To find which of 13 films with (100) faces reaches a work function of 3.541 eV within 0.060 eV, the candidates are calculated one by one with LDA in GPAW 26.7.0.

Earlier calculations give the mean nearest-neighbour distance of each candidate, as listed below.

```
candidate        crystal structure                     film  mean nearest-neighbour distance (Å)
PtGe(100)                     Pnma                    8.6 Å                                2.454
HfTaSi4(100)                  Pmma                    5.4 Å                                2.492
W3Si4Ge2(100)                 C2/m                   17.8 Å                                2.537
Hf2Ta3(100)                   C2/m                    6.9 Å                                2.717
Pt2SiGe(100)                Pmn2_1                    5.4 Å                                2.392
Na2AlSi2Sn(100)                  –   8 Å, Sn at the surface                                2.688
TiTaSi2(100)                  Cmmm                   10.5 Å                                2.542
WMoSi4(100)                   C2/m                   11.7 Å                                2.532
HfSi(100)                     Pnma                   17.0 Å                                2.534
Ta2NbAl9(100)                 C2/m                   20.4 Å                                2.663
TaW3Si3Ge2(100)                  –  12 Å, Ta at the surface                                2.530
ZrSiS(100)                  P4/nmm                    5.3 Å                                2.519
NiPtGe2(100)                Pmn2_1                    3.6 Å                                2.433
```

Earlier results for films with (100) faces show that those with a larger mean nearest-neighbour distance mostly have a smaller work function. This guides the choice among the candidates. Starting with Ta2NbAl9(100), the calculation gives 4.519 eV. Since the value is too high, a crystal with a larger mean nearest-neighbour distance is chosen next. This is Hf2Ta3(100), with 2.717 Å, and it gives 3.535 eV. Here the tolerance is met, and this crystal is the one that was looked for.